Among 14 crystals with the Heusler structure, one with a Debye temperature of 435.2 K, within 10.0 K, is sought. The Debye temperature is calculated for one candidate after another with PBE in VASP 6.6.1. Values of the mean nearest-neighbour distance, obtained in earlier calculations, are given for each candidate in the following table.

```
candidate  mean nearest-neighbour distance (Å)
Li2LaGa                                  2.985
Li2LaIn                                  3.087
NbAlRu2                                  2.677
TaWMo2                                   2.771
Sc2AgAu                                  2.960
Al2CoIr                                  2.552
PrMg2Cd                                  3.175
CsRbAu2                                  3.718
Li2LaAl                                  3.024
Li2LaCd                                  3.121
LiGa2Ni                                  2.566
ZrCu2Hg                                  2.777
FeRu2Sn                                  2.693
Ta2OsW                                   2.781
```

The choice is guided by earlier results for crystals with the Heusler structure, in which those with a larger mean nearest-neighbour distance mostly have a lower Debye temperature.

The search starts with ZrCu2Hg, giving 280.1 K.

Too low a value is obtained, so the search moves to a smaller mean nearest-neighbour distance. For Al2CoIr, with 2.552 Å, the result is 434.1 K.

This crystal is therefore the one sought, and the search is ended.